The question is which of 9 crystals of three elements has a volume per atom of 20.5 Å³, within 0.3 Å³. I calculated the volume per atom for one candidate at a time, with rev-vdW-DF2 in CP2K.

For all candidates, the mean atomic mass is known beforehand:

| candidate | mean atomic mass (u) |
|---|---|
| Ga2InP3 (I-4m2) | 57.9 |
| Zn3SnSe4 (P4/mmm) | 78.8 |
| SiGe4Sn3 (P-43m) | 84.3 |
| TiSeS (P-6m2) | 53.0 |
| Ca2Bi2Se5 (P-3m1) | 99.2 |
| W4Te3Se5 (P3m1) | 126.1 |
| ZnSnS2 (P-6m2) | 62.1 |
| ZrSiC2 (P3m1) | 35.8 |
| Sn4Se7S (Pm) | 88.3 |

Earlier results tell us something about crystals of three elements. When the mean atomic mass is higher, the volume per atom is mostly larger too. I relied on that. The search began with Zn3SnSe4. That gives 21.7 Å³. The value is too high. Next came Ga2InP3, with a lower mean atomic mass of 57.9 u. That gives 22.6 Å³. The rule of thumb doesn't hold for Ga2InP3. Its result moved away from the target, so mean atomic mass is not the whole story. Since the value is too high, TiSeS is chosen next for its lower mean atomic mass, 53.0 u. It gives 20.5 Å³. This is the one. The search among the crystals stops here.